## Setting the density of BeTe (zinc blende) through the strain along [110] under uniaxial stress

This section describes how I searched for the strain along [110] under uniaxial stress at which the density of BeTe (zinc blende) equals 5.283 g/cm³ within 0.007 g/cm³, with calculations at the LDA level in GPAW 26.7.0. Only -2.4, -1.2, 0, +1.2 and +2.4 % can be used as settings.

A first run at -2.4 % results in 5.373 g/cm³. The value so far is too high. Since stretching a crystal usually lowers its density, I moved to 0 %, which gave 5.298 g/cm³. Since the last step did not go far enough, I moved on to +2.4 % and obtained 5.228 g/cm³. Because the results at 0 % and +2.4 % lie on either side of the target, I tried +1.2 % next. This gives 5.262 g/cm³. Between the neighbouring settings 0 % and +1.2 % the result crosses the target of 5.283 g/cm³, but neither run falls within the tolerance. Of the two, 0 % is closer, at 5.298 g/cm³. Interpolating linearly, I estimate that the target would be reached at about +0.5 %.

For reference, all of these runs are collected in the following table in the order I made them.

```
strain (%)  density (g/cm³)
-2.4                  5.373
0                     5.298
2.4                   5.228
1.2                   5.262
```